## Which of the crystals of 5 elements has the wanted band gap

Using VASP 6.6.1 with HSEsol, the band gap is calculated for one of 8 crystals of 5 elements after another, until one comes within 0.1 eV of 1.0 eV. All calculations start from structures that had already been relaxed with PBE+D3(BJ).

For every candidate, the mean atomic mass is known in advance. Here it is:

```
candidate	structure	mean atomic mass (u)
W3MoTe2Se4S2	Pm	106.89
W3MoTeSe4S3	Pm	98.93
Al2Ga2Te2SeS	P3m1	69.96
AlGaIn2TeSe3	Cm	86.36
Bi2SbAsTe3Se3	Pm	123.44
AlGa3Te2SeS	P3m1	75.30
Al2GaInTeSe3	Cm	75.38
Al3GaTe2SeS	P3m1	64.61
```

Earlier results for crystals of 5 elements show that those with a higher mean atomic mass mostly have a smaller band gap, which helps guide the choice.

A first calculation for Al2Ga2Te2SeS yields a band gap of 1.3 eV.

That is too high, so the next candidate has a higher mean atomic mass: AlGaIn2TeSe3, with 86.36 u. It gives 1.3 eV.

That is above the target. Next comes W3MoTeSe4S3, with a higher mean atomic mass of 98.93 u, and it gives 1.2 eV.

Too high. Moving to a higher mean atomic mass, the next choice is W3MoTe2Se4S2 (106.89 u), which yields 1.1 eV.

That matches 1.0 eV within the tolerance, so this crystal is the one sought, found after four runs.